What biaxial strain in the plane normal to [001] brings the pressure of HfTe2 (rutile) to -1.2 GPa? We accept anything within 0.1 GPa and find it with PBEsol calculations in the unnamed plane-wave code. The list of possible settings is short: -3.34, +1.14, +1.19 and +1.83 %. Nothing outside that list can be run.

We begin at +1.14 %, which gives -0.7 GPa.

The value so far is too high. We know that stretching a crystal lowers the pressure in it, so the next setting should be on the side this points to. That is +1.83 %, and it gives -1.1 GPa.

That is within the tolerance, and the search stops after two runs.